For TiVGe2 (Pmmm), the task is to tune the pressure until the lattice parameter b is 3.7146 Å, within 0.0010 Å. Each setting is calculated with PBEsol in VASP. The available settings are 0, 1.5, 3, 4.5 and 6 GPa, and any answer must come from this list.

The search begins at 0 GPa, with a result of 3.7426 Å.

Our current value was too high. Physics helps here: pressure usually shortens the lattice parameters. That fixes the side of the next setting, 1.5 GPa, and the run there gave 3.7352 Å.

A linear estimate from the two most recent runs gives about 5.7 GPa. The nearest available setting is 6 GPa, which yields 3.7141 Å.

This result is inside the tolerance, so the search is complete.